A sequence of runs with rVV10 in VASP 6.6.1 is carried out to identify the pressure at which the volume per atom of GeSnF4 (P2_1) equals 15.06 Å³ within 0.07 Å³. The settings considered here are restricted to 0, 1, 2 and 3 GPa.

An initial run is made at 0 GPa and results in 16.20 Å³. It is known that pressure lowers the volume per atom. With the current value too high, the calculation was therefore repeated at 2 GPa, which yielded 15.10 Å³. The result is therefore sufficiently close to the target of 15.06 Å³, and no further runs were needed.